Which of 14 crystals of space group Pmn2_1 that contain silicon reaches a minimum optical phonon frequency of 41.1 cm⁻¹, within 3.0 cm⁻¹? SevenNet-0 calculations in SevenNet test one candidate at a time. The table gives the known mean atomic mass for every candidate.

| candidate | mean atomic mass (u) |
|---|---|
| NiRuSi2 | 54.0 |
| ZrNiSi2 | 51.5 |
| PdRuSiGe | 77.1 |
| Mo2SiC | 58.0 |
| Pt2SiGe | 122.7 |
| PtRuRe2Si2 | 120.8 |
| PdPtSi2 | 89.4 |
| CoRuSiGe | 65.2 |
| TiCo2MoSi2 | 53.0 |
| PtIrSi2 | 110.9 |
| Pd2SiGe | 78.4 |
| Ti2Pd2SiGe | 68.2 |
| Ni2SiGe | 54.5 |
| CoPtSiGe | 88.7 |

Earlier results for crystals of space group Pmn2_1 that contain silicon show that a higher mean atomic mass mostly goes with a lower minimum optical phonon frequency, which guides the choice.

First up is Pd2SiGe, at 62.2 cm⁻¹. This is too high. The next candidate should have a higher mean atomic mass. PdPtSi2, at 89.4 u, gives 42.6 cm⁻¹. This crystal fits the target, so the search stops here.